Question: at what share of Al replaced by Cu is the volume per atom of TiAl (P4/mmm) equal to 13.936 Å³, within 0.100 Å³? Method: PBEsol calculations with Quantum ESPRESSO. Keep in mind that runs can be done at 0, 25, 50, 75 and 100 % and nowhere in between.

The search begins at 0 %, which gives 15.749 Å³. The first result, taken at an end of the range, was too high. That leaves settings on one side only, so we go on with 50 %, which yields 14.623 Å³. From the last two runs, a linear estimate puts the target at about 81 %. At 75 %, the nearest available setting, the result is 14.157 Å³. Right direction, but not far enough. The next run, at 100 %, gives 13.611 Å³. The target of 13.936 Å³ lies between the results for 75 % and 100 %, yet both miss the tolerance. We therefore report 75 %, the closer one, with 14.157 Å³. Drawing a line between the two results, we would reach the target near 85 %.

The table below lists all runs described above, in the order in which they were made.

| share replaced (%) | volume per atom (Å³) |
|---|---|
| 0 | 15.749 |
| 50 | 14.623 |
| 75 | 14.157 |
| 100 | 13.611 |